The task is to find, among 10 single layers, a crystal whose minimum direct gap is 2.9 eV. A deviation of 0.1 eV is allowed. The calculations use rev-vdW-DF2 in VASP, one crystal after another. From earlier calculations, each candidate has a known mean nearest-neighbour distance. The table gives them.

| candidate | mean nearest-neighbour distance (Å) |
|---|---|
| CdMoTeO6 | 1.88 |
| Hf3Se5S | 2.61 |
| WTeS | 2.53 |
| CdPTe3 | 2.54 |
| Ge2BiSbS5 | 2.71 |
| BiSb5Te7Se2 | 2.98 |
| As2S3 | 2.29 |
| Pb3SO6 | 1.90 |
| CdGeSe2 | 2.61 |
| Pt2SnS6 | 2.42 |

To choose, we look at earlier results for single layers. There, a smaller minimum direct gap mostly goes with a larger mean nearest-neighbour distance. The first candidate is WTeS. Its minimum direct gap comes out as 1.6 eV. The result lies below the target. So we turn to Pb3SO6, which has a smaller mean nearest-neighbour distance of 1.90 Å. Its value is 2.9 eV. So this is the crystal we wanted. The search took two runs.